The aim is to find the pressure that brings the mean nearest-neighbour distance of Ti3Al2Mo3C4 (P3m1) to 2.1933 Å with a tolerance of 0.0010 Å. Calculations are carried out at the PBEsol level in VASP. No settings other than 0, 2.5, 5, 7.5 and 10 GPa were included in the calculations.

An initial run at 0 GPa yields 2.2062 Å. The result to date is too high. It is established that pressure usually brings the atoms closer together, so the search continues with 2.5 GPa, for which a value of 2.1992 Å is obtained. A straight line through the last two runs reaches the target at approximately 4.6 GPa. The nearest available setting, 5 GPa, gives 2.1926 Å. Agreement with 2.1933 Å is thus achieved within the tolerance, concluding the search after three runs.